At what share of S replaced by Se does Ba2CoCu2S2O2 (I4/mmm) reach a mean nearest-neighbour distance of 2.2996 Å, within 0.0020 Å? I addressed this with a series of PBEsol calculations in the unnamed code. Calculations can be carried out only at the following settings: 0, 25, 50, 75 and 100 %.

My first run used 100 % and gave a value of 2.3501 Å. Starting from an extreme setting gave a value that was too high. With every remaining setting on one side, 50 % was tried next, and the result was 2.3062 Å. This step went the right way but fell short, so the next run used 0 %. It gave 2.2942 Å. A linear estimate from the last two runs places the target near 22 %. I therefore ran at 25 %, the closest setting available, and obtained 2.3003 Å. This is close enough to 2.2996 Å to fall within the tolerance, so no further runs were needed.